Question: at which strain along [010] under uniaxial stress does the minimum direct gap of AlGa2As3 (Imm2) reach 1.17 eV, within 0.01 eV? I answer it with r2SCAN calculations in VASP. Before these calculations I had relaxed all crystal structures with PBEsol. I can only run the calculations at 0, +1, +2 and +3 %.

The first setting I try is +2 %. Result: 1.25 eV. Too high. With a single run I cannot tell the direction, so I make a second run at 0 %, which gives 1.38 eV. Drawing a straight line through the last two results, I expect the target near +3.2 %. I run the closest setting, +3 %, and get 1.17 eV. This is close enough to 1.17 eV, and the search ends.